Searching single layers for a chosen electron affinity

Using SIESTA 5.4.2 with PBE, the electron affinity is calculated for one candidate at a time, to find which of 12 single layers has a value of 4.55 eV, within 0.07 eV.

The band gap of each candidate is already known from earlier calculations and is listed in the table below.

| candidate | band gap (eV) |
|---|---|
| MgCdCl4 | 4.27 |
| ZrHfPt2Se8 | 0.87 |
| MgZnCl4 | 4.77 |
| MgHgCl4 | 2.93 |
| C | 0.00 |
| ZnWO4 | 3.55 |
| ZnSn2O3 | 2.08 |
| Mo2TeS3 | 1.44 |
| Sb2TeSe2 | 0.78 |
| Bi6Te6SeS2 | 0.97 |
| HfPtSe2S2 | 0.50 |
| Zr2HfTeSe5 | 0.15 |

Among single layers, the electron affinity has mostly been found to decrease as the band gap becomes larger in earlier results, so this helped decide which candidate to try next.

The first candidate is Sb2TeSe2, and its electron affinity comes out as 4.78 eV. The value is too high. The next choice is therefore Bi6Te6SeS2, which has a larger band gap of 0.97 eV, and its result is 4.51 eV. Since this lies within the tolerance, this crystal is the one being searched for.